## Finding the strain along [0001] under uniaxial stress that gives SiC (wurtzite) its wanted transverse strain

The task: find the strain along [0001] under uniaxial stress that gives SiC (wurtzite) a transverse strain of -0.09 %, within 0.02 %. We use revPBE in GPAW. Only the settings -2.4, -1.2, +1.2 and +2.4 % are available for a run, and the search stays within them.

At -2.4 %, the first calculation yields 0.23 %.

So far the value is too high. We know that a crystal that is stretched in one direction usually shrinks across it. This points to +1.2 % as the next setting, and it yields -0.09 %. That is close enough to the target of -0.09 %, and the search ends here.